# Finding a crystal with a chosen change in volume per atom among sulfur-doped crystals that contain tellurium

We calculate the change in volume per atom of 15 sulfur-doped crystals that contain tellurium one by one with MACE-MPA-0 in MACE until one reaches -1.978 % within 0.100 %.

Earlier calculations give the distance to the site's neighbours of each candidate, as the following table lists.

| candidate | crystal structure | defect | mean distance to neighbours (Å) |
|---|---|---|---|
| Pd3PtTe4Se4 | P3m1 | S-doped, cell of 36 atoms | 2.494 |
| Sb2As2Te5Se | Cm | S-doped, cell of 30 atoms | 3.083 |
| Ge2SnTe2Se | P3m1 | S-doped, cell of 24 atoms | 2.515 |
| MgTe | wurtzite | S-doped, cell of 36 atoms | 2.536 |
| Cd5Te4Se | Cm | S-doped, cell of 30 atoms | 2.617 |
| Zn2Cd2Te3Se | R3m | S-doped, cell of 32 atoms | 2.627 |
| Cd2TeSe | R3m | S-doped, cell of 28 atoms | 2.639 |
| Ca4Te3Se | Pm-3m | S-doped, cell of 32 atoms | 3.076 |
| Ag3BiTe4 | C2/m | S-doped, cell of 24 atoms | 2.897 |
| CdTe | zinc blende | S-doped, cell of 32 atoms | 2.623 |
| BeTe | zinc blende | S-doped, cell of 54 atoms | 2.274 |
| Sc2Ge3Te3Se3 | C2/m | S-doped, cell of 33 atoms | 2.788 |
| GaIn2Te3 | P-3m1 | S-doped, cell of 24 atoms | 2.970 |
| Sn3Te2Se | P-3m1 | S-doped, cell of 24 atoms | 3.029 |
| Ni3TeO6 | R3 | S-doped, cell of 40 atoms | 1.738 |

The choice follows a trend from earlier results for sulfur-doped crystals that contain tellurium: where the distance to the site's neighbours is larger, the change in volume per atom is mostly larger as well.

The search starts at S-doped Ge2SnTe2Se, whose change in volume per atom is -2.515 %. The value falls short of the target, so we move to S-doped Cd2TeSe, whose distance to the site's neighbours of 2.639 Å is larger. It gives -0.964 %. The last two results, joined by a straight line, point to a distance to the site's neighbours of about 2.558 Å. Among the candidates left, S-doped MgTe with 2.536 Å is nearest, and its result is -1.966 %. This crystal is the one the search looks for, so it ends here.